### Finding a crystal with the right maximum zone-centre phonon frequency without LO shift among crystals that contain zirconium

Among 9 crystals that contain zirconium, we are looking for one with a maximum zone-centre phonon frequency without LO shift of 277.2 cm⁻¹, within 20.0 cm⁻¹. We compute the maximum zone-centre phonon frequency without LO shift for one crystal after another, using PBEsol in VASP 6.6.1.

Here is the volume per atom for each candidate, known from earlier calculations:

| candidate | volume per atom (Å³) |
|---|---|
| ZrSi3C4 (Amm2) | 11.762 |
| ZrSe2 (I-42d) | 31.324 |
| Zr2Hf2CN3 (P3m1) | 11.811 |
| ZrRh (CsCl type) | 17.219 |
| Sr2ZrHfO6 (Fm-3m) | 13.935 |
| SrZrO3 (R-3c) | 13.782 |
| ZrSeS (P2_13) | 21.497 |
| ScZrN2 (R-3m) | 11.488 |
| Sr6ZrO8 (Fm-3m) | 17.138 |

Earlier results give a useful rule for crystals that contain zirconium: where the volume per atom is larger, the maximum zone-centre phonon frequency without LO shift is mostly lower. We let this guide the choice.

The first candidate is SrZrO3, which gives 792.8 cm⁻¹.

The result exceeds the target. The next choice, ZrSeS, has a larger volume per atom of 21.497 Å³ and gives 284.6 cm⁻¹.

This result is close enough to 277.2 cm⁻¹, which makes it the crystal we were after.